Looking through crystals of two elements for the right density

This example shows how to search 9 crystals of two elements for a density of 6.46 g/cm³, to within 0.30 g/cm³, by calculating the density of one candidate at a time with PBE in the unnamed plane-wave code.

The following table gives the mean atomic mass of each candidate. These values are already known.

```
candidate   structure  mean atomic mass (u)
Si4Br3          P-3m1                 50.29
SiP5               Cm                 30.49
Al3C2          P6/mmm                 20.99
K3Sc       Cu3Au type                 40.56
HfO2               Pm                 70.16
WSi4            Im-3m                 59.24
SiSn5           P-3m1                103.61
HfN             P-6m2                 96.25
CaS4            Pm-3m                 33.66
```

A helpful pattern from earlier results on crystals of two elements is that a higher mean atomic mass usually comes with a higher density. We follow it when choosing.

First, SiP5: the calculation gives 3.06 g/cm³. That falls short of the target, so we choose a candidate with a higher mean atomic mass, namely WSi4 at 59.24 u. The calculation gives 5.49 g/cm³. Fitting a straight line to the last two results, we expect the target near a mean atomic mass of 70.72 u. We try HfO2, the nearest remaining candidate at 70.16 u, and get 10.22 g/cm³. Let us take stock after three runs. The results and the rule we followed both point to mean atomic mass between 59.24 u and 70.16 u for the crystal we are looking for. Unfortunately, no untried candidate lies in that window, and so we stop. For the record, WSi4 came closest, with 5.49 g/cm³.